Target: a density of 9.67 g/cm³ for Ti (hcp), within 0.30 g/cm³. To get there, the share of Ti replaced by Ag is changed and each run is calculated in VASP with SCAN+rVV10. We can set up runs at 0, 25, 62.5, 75 and 100 % and at no other setting.

At 0 % the result is 4.65 g/cm³. First run used the outermost setting, and the value was too low. That leaves settings on one side only. Next: 25 %, which gives 6.24 g/cm³. The last two runs, joined by a straight line, put the target near 79 %. Next is 75 %, the nearest available, with 9.14 g/cm³. Moving further in the same direction, to 100 %, gives 10.61 g/cm³. Neighbouring settings 75 % and 100 % bracket 9.67 g/cm³, and neither result is within the tolerance. So no setting is found. 75 % comes closest with 9.14 g/cm³. Interpolating linearly gives about 84 % for the target.